Finding the strain along [010] under uniaxial stress that gives Si7Ge4Sn (Cm) a target volume per atom

We want the strain along [010] under uniaxial stress at which Si7Ge4Sn (Cm) has a volume per atom of 22.102 Å³, give or take 0.010 Å³. The runs below use r2SCAN in the unnamed plane-wave code. The choice is limited to 0, +0.75, +1.5 and +2.25 %, so any answer has to be one of those.

I started at +1.5 %, which gives 22.207 Å³.

The value so far is too high. Since stretching a crystal usually gives it more volume, the next setting to try is +0.75 %, and that gives 22.108 Å³.

That is within the tolerance, so the search stops here.